We search 15 crystals of four elements for a density of 4.37 g/cm³, within 0.20 g/cm³. One candidate is calculated at a time, with PBE+D3(BJ) in VASP. The table lists the mean atomic mass of each candidate. These values are already known.

\begin{tabular}{lrr}
\hline
candidate & structure & mean atomic mass (u) \\
\hline
Cs2Zn3TeN2 & P6/mmm & 77.2 \\
Ta2Mo2TeSe7 & Pm & 102.8 \\
Li4C2N3F3 & P-62m & 12.6 \\
ZrHfTiSe6 & R3 & 87.9 \\
Bi4BrCl3O4 & Amm2 & 90.5 \\
Pt2TeSeS2 & Pm & 110.1 \\
GeCN2O & Cc & 25.7 \\
HfWSe2S2 & P-6m2 & 97.4 \\
TaMoBr2N2 & P-6m2 & 77.5 \\
ZrTiSn2S8 & P2/m & 52.7 \\
ReMoSeS3 & P3m1 & 76.2 \\
NbWSn2S8 & Cm & 64.2 \\
SrCa2SnF8 & P4mm & 36.5 \\
SnPbSbP & R3m & 119.7 \\
TaReMo2S8 & Imm2 & 68.0 \\
\hline
\end{tabular}

In earlier results for crystals of four elements, the mean atomic mass and the density mostly rise together. A higher mean atomic mass points to a higher density. This guides the search.

First candidate: TaMoBr2N2. Result: 8.56 g/cm³.

Above the target, so we move to a lower mean atomic mass. Li4C2N3F3 has 12.6 u and gives 2.11 g/cm³.

The last two results give a linear estimate: a mean atomic mass of about 35.3 u. Of the candidates left, SrCa2SnF8 is closest, at 36.5 u. It gives 3.93 g/cm³.

A straight line through the last two results puts the target at a mean atomic mass of about 42.3 u. Among those left, ZrTiSn2S8 comes nearest (52.7 u). It gives 4.10 g/cm³.

By a straight line through the last two points, the target lies at a mean atomic mass near 78.4 u. We pick Cs2Zn3TeN2, with 77.2 u. It gives 4.32 g/cm³.

This crystal meets the target of 4.37 g/cm³. The search ends here.